Search over strain along [1-100] under uniaxial stress for a wanted uniaxial stress of In2Ni3Se2 (R-3m)

At which strain along [1-100] under uniaxial stress does the uniaxial stress of In2Ni3Se2 (R-3m) reach -0.9 GPa within 0.1 GPa? Determined by calculations with PBEsol in VASP 6.6.1. Calculations can be run at -1, -0.5, +0.5 and +1 % and at no other settings.

Starting at +1 %, the result is 0.8 GPa. The result is too high, and more stretching needs more tensile stress. The search therefore continues with +0.5 %, giving 0.4 GPa. The last two runs, joined by a straight line, put the target near -1.12 %. At -1 %, the closest setting available: -0.9 GPa. That matches -0.9 GPa within tolerance, and the search stops here, after three runs.